Dependence of the volume per atom of ZrHf3Te3Se5 (Pm) on biaxial strain in the (001) plane

For ZrHf3Te3Se5 (Pm), the biaxial strain in the (001) plane is sought at which the volume per atom equals 24.9 Å³, with a tolerance of 0.1 Å³. The values are obtained from calculations with PBE+D3(BJ) in VASP. Results can be obtained at -4.5, -3, -1.5 and 0 %, and at no other settings.

A first calculation is carried out at 0 % and returns 26.0 Å³. The result so far is too high. The relation that stretching a crystal usually gives it more volume determines the side on which the search continues, and the calculation at -1.5 % yields 25.4 Å³. A straight line fitted to the last two values meets the target at approximately -2.7 %. The run at -3 %, the setting closest to this estimate, returns 24.9 Å³. This value lies within the tolerance, and the search concludes.